Matching a wanted volume per atom for CdSn2Pb3Te6 (Cmmm) by adjusting the share of Te replaced by Se

We want the share of Te replaced by Se at which CdSn2Pb3Te6 (Cmmm) has a volume per atom of 29.4 Å³, to within 0.2 Å³. The runs use PBEsol in VASP. The available settings are 0, 33.3, 50, 83.3 and 100 %. There are no runs at any other setting.

The first calculation, at 83.3 %, yields 27.6 Å³. 100 % next, since the result is too low and a single run shows no direction. It gives 26.8 Å³. A straight line through the last two runs reaches the target at about 46 %. The nearest available setting is 50 %, which gives 29.3 Å³. That is close enough to 29.4 Å³, within the tolerance, so the search ends after three runs.